Tuning the transverse speed of sound of AlN (rock salt) by share of Al replaced by Ti

The task is to locate the share of Al replaced by Ti at which AlN (rock salt) reaches a transverse speed of sound of 6.3 km/s, with a tolerance of 0.1 km/s. Calculations were done with r2SCAN in VASP. Only the following settings can be checked: 0, 25, 50, 75 and 100 %.

Run 1 was made at 25 % and gave 7.0 km/s. A second point is needed to find the direction, as the value is too high. At 75 % it is 6.3 km/s. That is within tolerance of the target, so the search stops here.